I want to find which of 10 films that contain selenium has an electron affinity of 3.4 eV, within 0.1 eV. I calculate the electron affinity for one candidate at a time with PBE in CP2K 2026.2. I used structures relaxed beforehand with PBEsol.

Listing the band gap of each candidate, taken from calculations done before:

| candidate | crystal structure | film | band gap (eV) |
|---|---|---|---|
| Ge2TeSe(11-20) | R3m | 6.1 Å | 0.507 |
| Y4TeSeC2(11-20) | – | 7 Å, Te at the surface | 0.701 |
| ZrSeO(001) | P2_13 | 5.8 Å | 1.861 |
| Pb3TeSeS(11-20) | P3m1 | 10.9 Å | 0.617 |
| Cd2TeSe(11-20) | P3m1 | 4.4 Å | 2.393 |
| Sc2GeTe2Se2(100) | Imm2 | 8.4 Å | 0.485 |
| Co2GeSeS2(001) | P2_1 | 11.1 Å | 0.174 |
| PdSeS(001) | P2_1/c | 5.8 Å | 0.572 |
| PdPtSe4(010) | P2_1/c | 8.9 Å | 0.258 |
| Pb5Se3S2(100) | I4/mmm | 4.3 Å | 1.534 |

Earlier results for films that contain selenium show that those with a larger band gap mostly have a smaller electron affinity. I use this to choose the next candidate.

Candidate 1 is Cd2TeSe(11-20). Result: 3.1 eV.

Below target. Next candidate: ZrSeO(001), band gap 1.861 eV, which is smaller. It gives 3.4 eV.

This is within tolerance, so the search ends here after two runs.